Search over biaxial strain in the (001) plane for the minimum direct gap of Ba2TiSnO6 (P4/mmm)

Calculations with PBE in CP2K 2026.2 were used to find the biaxial strain in the (001) plane at which the minimum direct gap of Ba2TiSnO6 (P4/mmm) came to 1.85 eV, to within 0.02 eV. Runs were available for -3, -2, -1 and 0 %, and only for these.

At 0 %, the starting point, the result was 1.56 eV.

The value from the first run was too low. That run had used an extreme setting, so all remaining settings lay on one side of it, and −2 % came next, giving 1.76 eV.

Taking a straight line through the previous two runs, the target lay at about −2.9 %. −3 % was the nearest setting available and gave 1.86 eV.

With this the target of 1.85 eV was met within the tolerance, and the search stopped.